Search among crystals that contain boron for a given mean nearest-neighbour distance

This search looked for a crystal among 15 crystals that contain boron whose mean nearest-neighbour distance came to 2.33 Å within 0.03 Å, calculating each candidate in turn with rev-vdW-DF2 in VASP.

The candidates and their known values of mean atomic mass were as follows.

| candidate | structure | mean atomic mass (u) |
|---|---|---|
| ScB2N3 | P-6m2 | 18.10 |
| AlGaB2Sb4 | Pmm2 | 75.67 |
| B3P2N | Cmcm | 18.06 |
| B2TeC | R3m | 40.31 |
| BSbAs2 | P3m1 | 70.60 |
| Al2B2SbN3 | P-6m2 | 29.92 |
| AlB2As3N6 | Amm2 | 29.78 |
| InB4P5 | R3m | 31.29 |
| GaB3Sb2N2 | R3m | 46.71 |
| Al2B4Sb3N3 | P3m1 | 42.04 |
| GaBP2 | Aem2 | 35.62 |
| B2CS | P3m1 | 16.42 |
| AlGa2B3N6 | R3 | 23.57 |
| GaBSbAs | R3m | 69.30 |
| GaBSb2 | Aem2 | 81.01 |

Earlier results for crystals that contain boron had shown that those with a higher mean atomic mass mostly had a larger mean nearest-neighbour distance. This guided the choice of candidates. First, GaB3Sb2N2 was calculated, giving 1.82 Å. This was too low, so a crystal with a higher mean atomic mass came next: GaBSb2, with 81.01 u. It gave 2.38 Å. A straight line through the last two results put the target at a mean atomic mass of about 77.95 u. Of the remaining candidates, AlGaB2Sb4 (75.67 u) came nearest and gave 2.51 Å. Against the rule of thumb, the result for AlGaB2Sb4 lay further from the target than before. The mean atomic mass thus did not account for everything, and the search proceeded. Since the value was above the target, the search moved to a lower mean atomic mass with GaBSbAs, at 69.30 u, which gave 2.27 Å. Following a straight line through the two latest results, the target lay at a mean atomic mass of about 70.89 u. BSbAs2, at 70.60 u, was the nearest of those left and gave 2.32 Å. With this result, the crystal that had been sought was found after five runs.